The aim is to find, among 9 aluminium-doped crystals, one with a change in volume per atom of 0.65 % to within 0.08 %. Each candidate was calculated in turn with HISS in the unnamed plane-wave code.

The table gives the distance to the site's neighbours of each candidate, taken from earlier calculations.

```
candidate   crystal structure                      defect  mean distance to neighbours (Å)
MgIn7                   Fm-3m  Al-doped, cell of 32 atoms                            3.273
Nb3In                   Pm-3n  Al-doped, cell of 32 atoms                            2.867
W2B                    I4/mcm  Al-doped, cell of 24 atoms                            2.445
CdSiSnO5                 C2/c  Al-doped, cell of 32 atoms                            1.742
Ti10Si3Ge3              P-62m  Al-doped, cell of 32 atoms                            2.744
Nb                        bcc  Al-doped, cell of 32 atoms                            2.855
W                         bcc  Al-doped, cell of 32 atoms                            2.757
Ti5Si3               P6_3/mcm  Al-doped, cell of 48 atoms                            2.724
In4CdP4S                  R3m  Al-doped, cell of 40 atoms                            2.403
```

The choice is guided by earlier results for aluminium-doped crystals: in these, a larger distance to the site's neighbours usually comes with a smaller change in volume per atom.

1. The first candidate is Al-doped W, with a change in volume per atom of −0.28 %.
2. Too low. A smaller distance to the site's neighbours should help, so Al-doped W2B (2.445 Å) comes next, giving 2.88 %.
3. From the last two runs, a linear estimate points to a distance to the site's neighbours of about 2.665 Å. Al-doped Ti5Si3, with 2.724 Å, is closest among the rest and yields 0.55 %.

No crystal was found. On the evidence gathered and the rule steering the search, the distance to the site's neighbours ought to lie between 2.445 Å and 2.724 Å, and no untried candidate has a distance to the site's neighbours in that range. The best result was Al-doped Ti5Si3's, at 0.55 %.